Which of 11 films that contain magnesium has a surface energy of 1.794 J/m², within 0.040 J/m², was determined by calculating the surface energy of the candidates one by one with PET-OMat-S+D3(BJ) in UPET 0.3.1.

For each candidate, the mean nearest-neighbour distance obtained in earlier calculations is summarized in the table below.

```json
[
  {"candidate": "MgCd2Se3(100)", "crystal structure": "I-4m2", "film": "8.6 Å", "mean nearest-neighbour distance (Å)": 2.578},
  {"candidate": "MgZnO2(010)", "crystal structure": "Cm", "film": "4.9 Å", "mean nearest-neighbour distance (Å)": 1.915},
  {"candidate": "LiMgN(101)", "crystal structure": "P4_2/mmc", "film": "11.5 Å", "mean nearest-neighbour distance (Å)": 2.078},
  {"candidate": "MgZn2Cd2Te5(11-20)", "crystal structure": "R3m", "film": "6.7 Å", "mean nearest-neighbour distance (Å)": 2.685},
  {"candidate": "Mg3Se2S(10-10)", "crystal structure": "P-3m1", "film": "13.1 Å", "mean nearest-neighbour distance (Å)": 2.535},
  {"candidate": "MgCdTe2(11-20)", "crystal structure": "P3m1", "film": "6.8 Å", "mean nearest-neighbour distance (Å)": 2.764},
  {"candidate": "Mg2SiSnN4(100)", "crystal structure": "I-4", "film": "4.7 Å", "mean nearest-neighbour distance (Å)": 1.904},
  {"candidate": "CaMgSi(010)", "crystal structure": "Pnma", "film": "4.4 Å", "mean nearest-neighbour distance (Å)": 2.711},
  {"candidate": "Mg2Zn4Te3S3(010)", "crystal structure": "Cm", "film": "12.4 Å", "mean nearest-neighbour distance (Å)": 2.404},
  {"candidate": "MgCd4TeS4(100)", "crystal structure": "I-4m2", "film": "8.6 Å", "mean nearest-neighbour distance (Å)": 2.506},
  {"candidate": "MgO(001)", "crystal structure": "rock salt", "film": "4.2 Å", "mean nearest-neighbour distance (Å)": 2.106}
]
```

Earlier results for films that contain magnesium show that those with a larger mean nearest-neighbour distance mostly have a lower surface energy. This trend was used to guide the choice of candidates. A value of 0.306 J/m² was obtained for the first candidate, Mg2Zn4Te3S3(010). Since the value fell short of the target, MgZnO2(010), with a smaller mean nearest-neighbour distance of 1.915 Å, was calculated next, yielding 1.473 J/m². This result is too low, so a crystal with a smaller mean nearest-neighbour distance was chosen next: Mg2SiSnN4(100), whose mean nearest-neighbour distance is 1.904 Å. It gave 1.815 J/m². Since this result lies within the tolerance, the search was concluded with this crystal.